### A target bulk modulus among crystals that contain arsenic

There are 12 candidates, all crystals that contain arsenic. The goal is a bulk modulus of 68.7 GPa, with a tolerance of 3.0 GPa. Calculations use PET-OMat-S in UPET, one crystal at a time.

Earlier calculations give the mean nearest-neighbour distance of each candidate:

\begin{tabular}{lrr}
\hline
candidate & structure & mean nearest-neighbour distance (Å) \\
\hline
Sc2AlGa4InAs8 & Pm & 2.52 \\
AlGa5Sb3As2P & Pm & 2.51 \\
AlIn6Sb3As4 & R3m & 2.70 \\
Al2Ga2As3P & Fmm2 & 2.43 \\
AlNi2As & Pmn2\_1 & 2.37 \\
In7As3P4 & R3m & 2.60 \\
GaIn3Sb3As & Cm & 2.70 \\
Al4In4Sb5As3 & P3m1 & 2.68 \\
TaNbAs2 & Cm & 2.63 \\
BAsO4 & I-4 & 1.52 \\
AlGa2In2As5 & R3m & 2.52 \\
GaNi2As & Pmn2\_1 & 2.37 \\
\hline
\end{tabular}

Among crystals that contain arsenic, a larger mean nearest-neighbour distance mostly goes with a lower bulk modulus. Earlier results show this. The choice of candidate follows it.

1. Candidate one is AlNi2As. Result: 129.4 GPa.
2. The result exceeds the target. So the search moves to a larger mean nearest-neighbour distance, picking AlIn6Sb3As4 (2.70 Å). The result is 43.2 GPa.
3. By a linear estimate, the target lies near a mean nearest-neighbour distance of 2.60 Å. The next candidate is In7As3P4 (2.60 Å), the closest left. It gives 53.0 GPa.
4. Linear estimate for the mean nearest-neighbour distance: about 2.44 Å. Nearest remaining candidate: Al2Ga2As3P, at 2.43 Å. Result: 67.0 GPa.

This crystal fits the requirement. No further candidates are needed.